**Target band gap for CuPb2TeO6 (I4/m): search over biaxial strain in the (001) plane**

The aim is to find the biaxial strain in the (001) plane at which the band gap of CuPb2TeO6 (I4/m) reaches 2.660 eV, within 0.010 eV. This is determined by calculations with HSE06 in the unnamed plane-wave code. The crystal structures had been relaxed beforehand with r2SCAN. Runs can be performed at -1, 0, +1 and +2 %, and at no other setting.

At 0 %, the first run yields 2.749 eV. This is above the target, and a single run does not show which way to go, so a second run is made at +2 %. It gives 2.590 eV. A linear estimate based on the last two runs points to about +1.1 %, and the nearest available setting, +1 %, yields 2.662 eV. This meets the target within the tolerance. In total, three runs were needed.